Finding the pressure that gives TaNbVN3 (P3m1) the density we want

We now use SevenNet 0.13.0 and SevenNet-l3i5 to find out at what pressure the density of TaNbVN3 (P3m1) comes to 10.341 g/cm³, allowing a tolerance of 0.010 g/cm³. Each calculation has to use one of the settings listed here: 0, 2, 4, 6 and 8 GPa.

Our first calculation is at 0 GPa. The result is 10.042 g/cm³.

So far the value is too low. Since pressure raises the density, the next setting to try is 2 GPa, which gives 10.123 g/cm³.

A linear estimate from the last two runs points to about 7.4 GPa. The nearest setting we can use is 8 GPa, and it gives 10.336 g/cm³.

That is close enough to the target of 10.341 g/cm³, and we can stop.